## Pressure as a control on the lattice parameter a of Y2ScAlO6 (P-6m2)

We ask at which pressure the lattice parameter a of Y2ScAlO6 (P-6m2) reaches 3.490 Å, within 0.003 Å, and answer with PBEsol calculations in VASP. Runs are available at 0, 3, 6 and 9 GPa and at no other setting, so the answer must be one of these.

At 0 GPa, our first run yields 3.510 Å.
So far the result is too high. We know that pressure usually shortens the lattice parameters. This points us to 3 GPa, and the run there gives 3.491 Å.
That value lies close enough to the target, 3.490 Å, and we stop after two runs.